Among 10 crystals of space group Imm2, I looked for one with a maximum zone-centre phonon frequency without LO shift of 238 cm⁻¹ within 20 cm⁻¹, calculating the maximum zone-centre phonon frequency without LO shift with PET-OMat-S in UPET for one candidate at a time.

From earlier calculations, I compiled the bulk modulus of all candidates, as listed below.

```
candidate   bulk modulus (GPa)
TaNbBi2                  110.3
Hg5TeSe3S                 40.0
MgCdHg3Te5                32.9
NbSi2Ge2C                100.3
MgCdHg3S5                 51.2
Ca2MgHgPd                 42.4
In2AuSb3                  40.2
TiTa2IrO8                222.7
MgCdHg3Se5                42.6
NiPdPtSi6                135.7
```

The choice of candidates was guided by earlier results for crystals of space group Imm2, in which a higher bulk modulus was mostly accompanied by a higher maximum zone-centre phonon frequency without LO shift.

1. My first calculation was for MgCdHg3Se5, giving 273 cm⁻¹.
2. The value exceeds the target. I therefore chose a candidate with a lower bulk modulus, namely MgCdHg3Te5 (32.9 GPa), and obtained 250 cm⁻¹.

With 250 cm⁻¹, MgCdHg3Te5 lies within the tolerance of the target. The search took two runs.